## CuSe2 (Pnnm) and its strain normal to the plane: a scan of biaxial strain in the (001) plane

This entry records a search for the biaxial strain in the (001) plane that brings the strain normal to the plane of CuSe2 (Pnnm) to -0.88 %, with a tolerance of 0.20 %. Each run uses PBEsol in SIESTA. The settings open to calculation are limited to -1.6, -0.8, +0.8 and +1.6 %.

The initial calculation, at -1.6 %, returns 1.95 %.

At this stage the result is too high. It is known that a crystal that is stretched in a plane usually gets thinner across it, so the search moved to -0.8 %, which gave 0.98 %.

A linear estimate from the last two runs puts the target at roughly +0.73 %. The closest setting available is +0.8 %, and it gives -0.91 %.

This lies within the tolerance, so the search ends here.